The aim of this experiment is to find the strain along [110] under uniaxial stress at which AlAgSe2 (I-42d) has a volume per atom of 24.509 Å³, with a tolerance of 0.010 Å³. The runs use r2SCAN in VASP. We can perform runs at -1.6, -0.8, 0, +0.8 and +1.6 %, but at no other settings.

Run 1 is made at 0 %. It gives 24.567 Å³.

The present result is too high, and stretching a crystal usually gives it more volume. This points to −0.8 % as the next setting. There the value comes out at 24.514 Å³.

With this the target of 24.509 Å³ is met within the tolerance, and the search is complete.